Search over 12 crystals that contain indium for a volume per atom of 11.25 Å³, to within 0.60 Å³. Calculations: PBE in the unnamed plane-wave code, one crystal at a time. The table gives the mean atomic mass of every candidate, already known before the search.

| candidate | structure | mean atomic mass (u) |
|---|---|---|
| TiIn4 | I4/mmm | 101.43 |
| Ti2InB2 | P-6m2 | 46.43 |
| GaIn3As4 | P3m1 | 89.23 |
| ZnIn2O6 | P-3m1 | 43.45 |
| ZnInCdAgSe4 | P1 | 89.55 |
| InSb2 | Cmcm | 119.45 |
| InBiSe2 | P4/mmm | 120.44 |
| In2O3 | Pm-3m | 55.53 |
| Ti2In | P6/mmm | 70.18 |
| ZrInS3 | P4/mmm | 60.44 |
| InBAs2 | P-4m2 | 68.87 |
| InAs2 | P6/mmm | 88.22 |

Earlier results for crystals that contain indium show that those with a higher mean atomic mass mostly have a larger volume per atom. Used this to choose the next candidate.

1. Run 1: Ti2In, with a volume per atom of 20.12 Å³.
2. Too high, so next a crystal with a lower mean atomic mass: ZnIn2O6 (mean atomic mass 43.45 u), which gives 11.53 Å³.

Match found: this is the crystal that was looked for. Search closed.